Searching crystals that contain platinum for a target elastic constant C13

Here the task is to find, among 11 crystals that contain platinum, a crystal with an elastic constant C13 of 101.73 GPa, within 3.00 GPa. The elastic constant C13 is calculated in SevenNet 0.13.0 with SevenNet-0, candidate by candidate. Previous calculations provide the volume per atom for all candidates.

\begin{tabular}{lr}
\hline
candidate & volume per atom (Å³) \\
\hline
Fe2Co3Ni2Pt7 (P4mm) & 13.540 \\
CoPdPt (P3m1) & 14.105 \\
NaAlPt3 (P6/mmm) & 17.507 \\
Co3Pt4Sn4 (P3m1) & 16.772 \\
Fe2PtRu (P4/mmm) & 13.706 \\
PdPtSbI (P3m1) & 22.907 \\
Cu2Pt3 (P-3m1) & 15.498 \\
MgAuPt4 (P-6) & 16.135 \\
Fe3Co2Pt (P4/mmm) & 12.177 \\
Fe2Co3Pt3 (P-4m2) & 13.089 \\
Ni4PtSi10 (R-3m) & 13.868 \\
\hline
\end{tabular}

Among crystals that contain platinum, a larger volume per atom has mostly gone together with a lower elastic constant C13 in earlier results, and the choice of candidates follows this trend.

The first candidate is MgAuPt4, whose elastic constant C13 comes out as 153.86 GPa. The value exceeds the target, so the search moves to a larger volume per atom, taking NaAlPt3 (17.507 Å³). Its result is 82.49 GPa. By a linear estimate, a volume per atom of about 17.137 Å³ should meet the target. Among the remaining crystals, Co3Pt4Sn4 lies nearest with 16.772 Å³. Its result is 120.79 GPa. Taken together, the results and the rule that guided the search place the wanted crystal at a volume per atom between 16.772 Å³ and 17.507 Å³. None of the candidates not yet computed falls in this interval, so the search ends without a match. The closest result is that of Co3Pt4Sn4, at 120.79 GPa.